## Finding the pressure that gives Ca2OF2 (Cmmm) a prescribed band gap

At what pressure does the band gap of Ca2OF2 (Cmmm) come to 2.835 eV? A result within 0.004 eV is accepted, and each run is made with LDA in FLEUR MaX-R8.1. The geometries were taken from an earlier relaxation carried out with r2SCAN. The settings at which a calculation may be performed are restricted to 0, 1.5, 3 and 4.5 GPa.

A first run is made at 0 GPa, and a value of 2.757 eV is obtained. The first run is made at an extreme setting and yields a value that is too low. The remaining settings all lie on one side of it, so 3 GPa is chosen next. The result is 2.833 eV. The target of 2.835 eV is thus met within the tolerance, and the search is complete after two runs.